# Locating the biaxial strain in the (0001) plane at which Ta3AlC2 (P6_3/mmc) reached the desired density

In this section, the biaxial strain in the (0001) plane was sought at which the density of Ta3AlC2 (P6_3/mmc) reached 12.051 g/cm³ to within 0.030 g/cm³. The runs were made with r2SCAN in VASP 6.6.1. No settings other than 0, +1.2, +2.4 and +3.6 % could be used for the runs.

Starting at +1.2 %, the calculation gave 12.226 g/cm³.

The value obtained so far was too high. Since stretching a crystal usually lowers its density, the next run used +2.4 %, which gave 12.058 g/cm³.

With this value inside the tolerance, the search was complete after two runs.